We search among 11 crystals of space group P4/mmm for one with a volume per atom of 13.7 Å³. A difference of 0.9 Å³ is allowed. Each candidate is calculated in turn with PBE in the unnamed plane-wave code. For each candidate we already know the mean atomic mass:

| candidate | mean atomic mass (u) |
|---|---|
| TaAl2O4 | 42.70 |
| Nb2C3 | 44.37 |
| Zr2NbN3 | 52.90 |
| Ta2Bi2O | 159.17 |
| Ti2TaSi3 | 60.16 |
| HfC5 | 39.76 |
| ZrHf2Ge3 | 111.02 |
| SbP | 76.37 |
| BeCd2Te3 | 102.77 |
| CaCuH2 | 26.41 |
| LuAlN2 | 57.49 |

We choose the next candidate with a rule from earlier results. For crystals of space group P4/mmm, the volume per atom is mostly larger when the mean atomic mass is higher.

The first candidate is Zr2NbN3. Its volume per atom comes out as 16.9 Å³. The result is too high. A crystal with a lower mean atomic mass should help. We choose HfC5, at 39.76 u, and get 13.7 Å³. This crystal meets the target of 13.7 Å³. The search ends after two runs.